### Target density within crystals that contain cobalt

The search covers 10 crystals that contain cobalt. Its aim is a density of 6.84 g/cm³, within 0.10 g/cm³. Each step is one calculation with PET-OMat-S+D3(BJ) in UPET.

The following table lists each candidate with its mean atomic mass.

| candidate | mean atomic mass (u) |
|---|---|
| Li2AlCoO4 (C2/m) | 20.5 |
| Na2AlCoO4 (C2/m) | 24.5 |
| ZrTiCo2As2 (P-4m2) | 67.8 |
| CoSi (P2_13) | 43.5 |
| CsLiCoF4 (P4/mmm) | 39.3 |
| TiCoAs (half-Heusler) | 60.6 |
| CoAsS (P2_13) | 55.3 |
| TiCo2MoSi2 (Pmc2_1) | 53.0 |
| CoIrSi2 (P2_1) | 76.8 |
| NaCoO2 (R-3m) | 28.5 |

Among crystals that contain cobalt, a higher mean atomic mass mostly goes with a higher density. This rule comes from earlier results. It is used to pick the next candidate.

First, Li2AlCoO4 is calculated. It gives 4.30 g/cm³.

A result that is too low calls for a higher mean atomic mass. The candidate CoSi has 43.5 u. It yields 6.88 g/cm³.

This crystal meets the target of 6.84 g/cm³. The search ends here.